### Screening sheets that contain selenium by electron affinity

Calculations in VASP with HSE06 give the electron affinity of one candidate at a time. The search covers 12 sheets that contain selenium. The target is 3.808 eV, within 0.070 eV. The structures were relaxed beforehand with PBE+D3(BJ), a different method. Earlier calculations give the band gap of each candidate. The table lists them.

```
candidate,form,band gap (eV)
GaInSeS,single layer,2.3
Sn2Se3S,2 layers,1.3
Bi2Se2S,2 layers,1.0
TiSe2,"turned 180°, Se over Se",1.2
P2Se3,3 layers,2.3
GeAsSe,2 layers,2.4
PtSe2,"parallel, Se over Pt",1.2
WMoTe2Se2,single layer,1.8
InSe,"parallel, Se over Se",2.0
MoSe2,"turned 180°, Se over a hollow",1.7
InBiTeSe2,single layer,1.0
Sb2Se3,3 layers,0.3
```

We can use a trend here. Earlier results for sheets that contain selenium show that the electron affinity is mostly smaller where the band gap is larger. This points to the next candidate. The search begins with PtSe2. It gives 4.415 eV. Too high. We move to a larger band gap and pick WMoTe2Se2 (1.8 eV). The result is 3.449 eV. Draw a straight line through the last two results. It reaches the target near a band gap of 1.6 eV. The closest remaining candidate is MoSe2 (1.7 eV), which gives 3.760 eV. It meets the tolerance. This crystal is the answer, found after three runs.